The question is which of 11 crystals that contain lead has a band gap of 1.635 eV, to within 0.080 eV. To answer it, we calculate the band gap candidate by candidate, using rVV10 in VASP 6.6.1. Keep in mind that the structures were first relaxed with PBE, and only then were the values calculated with another method.

We already have the mean atomic mass for all candidates, as listed here:

| candidate | mean atomic mass (u) |
|---|---|
| Cd3Pb3Te5S (Pmmm) | 136 |
| Ge3PbSe2S2 (Imm2) | 81 |
| SnPbO3 (Amm2) | 75 |
| ZrTiPb2O6 (Pmm2) | 65 |
| PbTiO3 (cubic perovskite) | 61 |
| GePbB2O6 (R-3) | 40 |
| PbTiO3 (I4/m) | 61 |
| SiPb2N2Cl2 (C2/m) | 77 |
| SrCaTi4Pb2O12 (I4/mmm) | 46 |
| SrTi2PbO6 (P4/mmm) | 49 |
| CaTi2PbO6 (P4/mmm) | 44 |

We can use a trend seen in earlier results for crystals that contain lead. Those with a higher mean atomic mass mostly have a smaller band gap, which tells us where to look.

1. We begin with SrTi2PbO6, and the result is 1.856 eV.
2. The value is above the target. We move to a higher mean atomic mass and pick PbTiO3 (cubic perovskite), with 61 u, which gives 1.605 eV.

This is close enough to 1.635 eV: PbTiO3 (cubic perovskite) gives 1.605 eV. In total, we made two runs.